The task: among 12 crystals of space group Pmm2, find one with a mean nearest-neighbour distance of 2.62 Å, within 0.02 Å. Each candidate is calculated in turn with PBE in GPAW 26.7.0. Known beforehand is the mean atomic mass of each candidate:

| candidate | mean atomic mass (u) |
|---|---|
| Co2NiAg | 71 |
| AuSn2PO6 | 56 |
| SnGeSiC | 58 |
| Al3InAs2P2 | 51 |
| GaInSbP | 84 |
| Ag3Hg3Sn2 | 145 |
| Ga2Cd3Pt3 | 133 |
| VWN2 | 66 |
| MgHgTeSe | 108 |
| TaSnPbC | 130 |
| In4SbAsN2 | 85 |
| TaNbWMoN4 | 76 |

A rule from earlier results applies to crystals of space group Pmm2. Those with a higher mean atomic mass mostly have a larger mean nearest-neighbour distance. So the mean atomic mass guides the choice. Candidate one is TaNbWMoN4. Its calculated mean nearest-neighbour distance is 2.20 Å. That is too low. So a crystal with a higher mean atomic mass comes next: TaSnPbC, whose mean atomic mass is 130 u. It gives 2.34 Å. The value is below the target. Next is Ag3Hg3Sn2, with a higher mean atomic mass of 145 u. It gives 2.98 Å. Next comes a linear estimate: a mean atomic mass of about 137 u. That points to Ga2Cd3Pt3, whose mean atomic mass is 133 u. It gives 2.63 Å. The result matches 2.62 Å within the tolerance. The search among the crystals stops here.